## Screening crystals that contain tungsten by Debye temperature

There are 15 candidates, all crystals that contain tungsten. The goal is a Debye temperature of 355.86 K, with a tolerance of 7.00 K. Calculations use SevenNet-l3i5 in SevenNet, one crystal at a time. Known values of the volume per atom, from earlier calculations, are as follows:

```
candidate	structure	volume per atom (Å³)
InW6Sn	Pm-3	17.0
WMoN2	P-3m1	10.3
AlW3MoS8	R3m	18.1
Hf3Al2W3C4	P3m1	14.0
WSiGe	Cm	14.5
W2Si3Ge	Pm	14.1
WMoC	R3m	12.8
Ta2Co9W	P-3m1	11.9
W3GeSn2O15	Cm	12.7
Ti3Co8W	R3m	12.2
W3Si2Ge4	Fmm2	14.8
ZrW2Si2	I4/mmm	17.3
W3PN2	P-62c	11.7
HfGa6W	C2/m	16.2
ZnAlW2	P4/mmm	15.2
```

Earlier results for crystals that contain tungsten show a trend. Those with a larger volume per atom mostly have a lower Debye temperature. This guides the choice.

1. The opening candidate, W3GeSn2O15, yields 383.76 K.
2. The result is too high. Next is Hf3Al2W3C4, with a larger volume per atom (14.0 Å³). It gives 268.66 K.
3. Fitting a straight line to the last two points gives a volume per atom of about 13.0 Å³. WMoC, at 12.8 Å³, is the nearest match left. It yields 353.31 K.

This is the crystal that was looked for. The search took three runs.